Tuning the density of AlNi3 (Fm-3m) through the pressure

The density of AlNi3 (Fm-3m) should come to 8.14 g/cm³, within 0.02 g/cm³. The question is which pressure achieves this, and LDA calculations in Quantum ESPRESSO 7.5 settle it. The calculations could be run only at 0, 3, 6 and 12 GPa.

At 0 GPa, the first calculation yields 7.94 g/cm³. A known effect guides the next step: pressure raises the density. The value so far is too low. So the search moves to 3 GPa. That run gives 8.05 g/cm³. By a linear estimate, the target lies near 5.5 GPa. The next run uses the closest setting, 6 GPa. It returns 8.15 g/cm³. This meets the target closely enough, and the search ends.

The table below lists every run described above, in the order in which it was made.

```
pressure (GPa),density (g/cm³)
0,7.94
3,8.05
6,8.15
```